Searching over the pressure for a wanted density in TlBiS2 (R-3m)

At which pressure does the density of TlBiS2 (R-3m) reach 7.21 g/cm³, within 0.03 g/cm³? Calculations with MACE-MPA-0 in MACE should answer this. The available settings are 0, 1, 2 and 4 GPa, and no others.

We start at 4 GPa and get 7.68 g/cm³. The value so far is too high. Since pressure raises the density, the next setting to try is 1 GPa. It gives 7.23 g/cm³. This meets the target, and we stop.